PBEsol calculations in VASP are used to find the pressure at which ZnAu (CsCl type) has a melting point of 1002.9 K, to within 20.0 K. A machine-learned potential gave a first melting point, which was then corrected to PBEsol. Runs are limited to 0, 4, 8 and 12 GPa.

The first run, at 8 GPa, gives 1141.6 K. This is too high, but one point gives no direction. Trying 0 GPa, which gives 845.2 K.

On a straight line through the last two runs, the target falls at about 4.3 GPa. The run at 4 GPa, closest to that, gives 991.7 K. This meets the target within the tolerance, and no further runs are needed.